### Matching a wanted density of states near the Fermi level within crystals of space group I4/mmm

Among 8 crystals of space group I4/mmm, one is sought whose density of states near the Fermi level is 1.2 states/eV per atom within 0.1 states/eV per atom. Calculations with BLYP in VASP 6.6.1 are run on one candidate after another. Before the calculations, each structure was relaxed with r2SCAN.

The candidates and their known mean atomic mass are as follows.

```
candidate     mean atomic mass (u)
Fe2PdPt5                     149.2
Sr2Ti2Sb2OF2                  63.2
CuAgSn                        96.7
Ti2Pd                         67.4
Ti2VN3                        31.4
Fe2NiPt5                     143.2
MnFe2Pt5                     142.8
Fe2CoPt5                     143.3
```

In earlier results for crystals of space group I4/mmm, the density of states near the Fermi level was mostly higher where the mean atomic mass was higher. This helps decide which candidate to try.

First up is CuAgSn, with a density of states near the Fermi level of 0.3 states/eV per atom.

That is too low, so next is a crystal with a higher mean atomic mass. This is Fe2PdPt5, at 149.2 u, and it gives 1.2 states/eV per atom.

Found it after two runs. The search ends.